Which biaxial strain in the (010) plane gives BaSrTi2O6 (Imm2) a minimum direct gap of 2.32 eV, within 0.02 eV? Runs with PBE in Quantum ESPRESSO settle the question. Calculations are available only at the following settings: 0, +1.2, +2.4 and +3.6 %.

The search begins at 0 %, with a result of 2.20 eV. Since the first run sat at the edge of the available settings and fell short, the next run uses +1.2 % from the remaining side. The result is 2.33 eV. The result meets the target of 2.32 eV within the tolerance, so no further run is needed. The search took two runs. Between the runs, an interpolated value of exactly 2.32 eV lies at about +1.11 %.